I looked for the biaxial strain in the (0001) plane at which the volume per atom of Si2Ge3Sn (P3m1) reaches 23.48 Å³, within 0.05 Å³, by calculating it with PET-OMAD-S in UPET. Only 0, +1, +2 and +3 % can be used as settings.

At +3 %, the first calculation yields 24.51 Å³. The value so far is too high. Since stretching a crystal usually gives it more volume, I moved to +1 %, which gave 23.84 Å³. A straight line through the last two runs reaches the target at about −0.1 %. The nearest available setting is 0 %, which gives 23.50 Å³. This is within the tolerance of the target, so I stopped the search here.